The question addressed here is what pressure gives SrCdF4 (R-3m) a lattice parameter c of 18.990 Å, allowing a deviation of 0.030 Å. It is answered by calculations with PBEsol in VASP. Runs can be carried out at 0, 4, 8 and 12 GPa and at no other settings.

The first run, at 0 GPa, gives 19.240 Å. The result up to this point is too high. Given that pressure usually shortens the lattice parameters, the setting 4 GPa is taken next, and it gives 19.007 Å. This result is close enough to the target, within the stated tolerance, and the search ends at this point.